The question is which of 11 crystals that contain aluminium has a minimum direct gap of 3.7 eV, within 0.1 eV. The minimum direct gap is calculated with G0W0@PBEsol in VASP 6.6.1, one candidate at a time. Geometries were taken from a PBEsol relaxation done beforehand. The mean atomic mass is already known for each candidate. It is listed below.

| candidate | structure | mean atomic mass (u) |
|---|---|---|
| Al4SeS3 | Pm | 35.4 |
| Al4As3P | Pm | 45.5 |
| AlGa3P4 | P3m1 | 45.0 |
| YScAlN3 | I4mm | 33.8 |
| AlGa3P4 | P-43m | 45.0 |
| YAlN2 | P3m1 | 36.0 |
| Al2InP3 | Imm2 | 43.6 |
| Al2GaN3 | P6_3mc | 27.6 |
| Al2O3 | R-3c | 20.4 |
| YAl2N3 | P3m1 | 30.8 |
| AlN | wurtzite | 20.5 |

Candidates are chosen with one trend in mind. In earlier results for crystals that contain aluminium, those with a higher mean atomic mass mostly show a smaller minimum direct gap.

The first candidate is YAlN2. Its minimum direct gap comes out as 3.4 eV.

The value is too low. The next crystal, YScAlN3, has a lower mean atomic mass of 33.8 u. The result is 1.3 eV.

This goes against the rule of thumb. YScAlN3 moved the result away from the target. Factors other than the mean atomic mass play a part. With the result too low, Al2O3 is chosen for its lower mean atomic mass of 20.4 u. It returns 8.8 eV.

A linear estimate from the last two results points to a mean atomic mass near 29.5 u. The closest remaining candidate is YAl2N3 (30.8 u). Its result is 3.7 eV.

This crystal is the one that was searched for.